Finding the right biaxial strain in the (001) plane for a chosen minimum direct gap in BPO4 (I-4)

The question is simple: for which biaxial strain in the (001) plane does the minimum direct gap of BPO4 (I-4) come to 9.55 eV, within a margin of 0.02 eV? Calculations with HSE06@PBE in GPAW 26.7.0 supply the answer. Before any of these values were calculated, the structures were relaxed using PBE. The choice is limited, as the calculations can be carried out only at -3, -2, -1 and 0 %.

The opening run is made at -2 % and returns 9.59 eV.

This is above the target, but one run alone cannot say in which direction to move. A second run at -3 % gives 9.67 eV.

That was the wrong direction, so the next run is on the other side, at -1 %, and gives 9.50 eV.

No available setting hits the target. The neighbouring settings -2 % and -1 % bracket 9.55 eV, yet both miss it by more than the tolerance allows. The nearest result comes from -2 %, with 9.59 eV. Interpolating linearly between them puts the target at roughly -1.6 %.

The full sequence of calculations, as described above, is set out in the table below.

```
strain (%),minimum direct gap (eV)
-2,9.59
-3,9.67
-1,9.50
```